## The shear modulus of CaGaGeH (P3m1) as a function of share of Ge replaced by Sn

We searched for the share of Ge replaced by Sn that brought the shear modulus of CaGaGeH (P3m1) to 26.06 GPa, to within 0.30 GPa, using PET-OMAD-S calculations in UPET 0.3.1. Only a fixed set of settings was available for the simulations: 0, 33.3, 66.7 and 100 %.

The search began at 33.3 %, which gave 30.69 GPa. That was too high, and a single run could not show which way to go, so a second run followed at 66.7 %. It gave 27.02 GPa. That step went the right way but not far enough, so the next run was at 100 %, further on. It gave 25.30 GPa. No setting hit the mark. The neighbours 66.7 % and 100 % bracketed 26.06 GPa, yet both missed by more than the tolerance allowed. Of the two, 100 % came closest, with 25.30 GPa, and a straight line through both results crossed the target near 85 %.